# Screening single layers by ionisation energy

Calculations in VASP 6.6.1 with HSE06 give the ionisation energy of one candidate at a time. The search covers 14 single layers. The target is 7.175 eV, within 0.070 eV. Structure relaxation was done separately, with r2SCAN.

Each candidate has a known band gap. These values come from earlier calculations and are listed below.

| candidate | band gap (eV) |
|---|---|
| ZrHfSn2Se8 | 1.315 |
| SnSe2 | 1.514 |
| Pt3Te2Se2S2 | 1.286 |
| SnS2 | 2.486 |
| Bi2Sb4TeSe8 | 1.014 |
| Zr3TiS8 | 1.639 |
| Bi2Sb4Te9 | 1.075 |
| SnO2 | 4.381 |
| GaS | 3.289 |
| GeSnS4 | 1.852 |
| Pt2SnSe4S2 | 2.453 |
| GeSnSe2S2 | 1.162 |
| Pt2SnS6 | 2.391 |
| TiSnS4 | 0.916 |

The choice is guided by earlier results. In single layers, a larger band gap mostly comes with a higher ionisation energy.

We start with SnSe2. The result is 6.582 eV. That is too low. So a crystal with a larger band gap comes next: GeSnS4, whose band gap is 1.852 eV. It gives 7.150 eV. This is within the tolerance. It is the crystal we were looking for.